Task: among 10 crystals that contain titanium, find one with a formation energy of −0.4467 eV/atom (tolerance 0.0900 eV/atom). Method: PBE, in SIESTA 5.4.2, one candidate per run. For each candidate, the mean nearest-neighbour distance is already available from earlier calculations:

\begin{tabular}{lr}
\hline
candidate & mean nearest-neighbour distance (Å) \\
\hline
ZrTi3N4 (I4/mmm) & 2.16 \\
Ti4WC5 (R-3m) & 2.17 \\
TiTaNb2Re4 (P2\_1/m) & 2.73 \\
ZrTiSn2O6 (P4mm) & 2.04 \\
TiW2MoSi8 (P-1) & 2.63 \\
TiTa2N3 (P-6m2) & 2.20 \\
ZrHf2TiO8 (P2) & 2.02 \\
TiWO5 (Pmn2\_1) & 1.82 \\
TiTaAl3Co (Amm2) & 2.70 \\
TiNbV2Si8 (Pmm2) & 2.50 \\
\hline
\end{tabular}

Among crystals that contain titanium, a larger mean nearest-neighbour distance has mostly gone with a higher formation energy in earlier results. The choice of candidate follows this trend.

Starting with ZrHf2TiO8, the formation energy comes out as −3.4760 eV/atom.

Too low. Next candidate, larger in mean nearest-neighbour distance: TiTaNb2Re4 (2.73 Å), with −0.2269 eV/atom.

Linear estimate from the last two results: mean nearest-neighbour distance about 2.68 Å. Closest remaining candidate: TiTaAl3Co, at 2.70 Å. Result: −0.3132 eV/atom.

Too high. Next candidate, smaller in mean nearest-neighbour distance: TiW2MoSi8 (2.63 Å), with −0.4036 eV/atom.

This crystal is the one sought, and the search ends.